Biaxial strain in the (100) plane required for a target Fermi velocity in TiNbN2 (P4/mmm)

Target: a Fermi velocity of 8.11 ×10⁵ m/s for TiNbN2 (P4/mmm), within 0.01 ×10⁵ m/s. Parameter: biaxial strain in the (100) plane. Method: PBEsol in VASP. Permitted settings for the runs: -2, -1, 0, +1 and +2 %.

A first calculation at 0 % yields 8.02 ×10⁵ m/s. This is below the target. Since one run does not show which direction to take, a second run is made at +2 %. It gives 7.77 ×10⁵ m/s. A straight line through the last two runs reaches the target at about -0.7 %. The nearest available setting is -1 %, which gives 8.08 ×10⁵ m/s. Direction correct, step insufficient. The next run at -2 % gives 8.11 ×10⁵ m/s. This is within the tolerance, and the search ends.

The following table lists all runs in chronological order.

```
strain (%)  mean Fermi velocity (×10⁵ m/s)
0                                     8.02
2                                     7.77
-1                                    8.08
-2                                    8.11
```